Finding the biaxial strain in the (001) plane that gives V2Cd2O7 (C2/m) a wanted density

The task: find the biaxial strain in the (001) plane at which V2Cd2O7 (C2/m) has a density of 4.847 g/cm³, to within 0.007 g/cm³. Each run is a PET-MAD-S 1.6 calculation in UPET 0.3.1. Keep in mind that runs can be done at -3.6, -2.4, -1.2 and 0 % and nowhere in between.

A first run at −2.4 % gives 4.802 g/cm³. The current value is too low. Since stretching a crystal usually lowers its density, we choose −3.6 %, and the result is 4.850 g/cm³. That is close enough to 4.847 g/cm³, so we stop.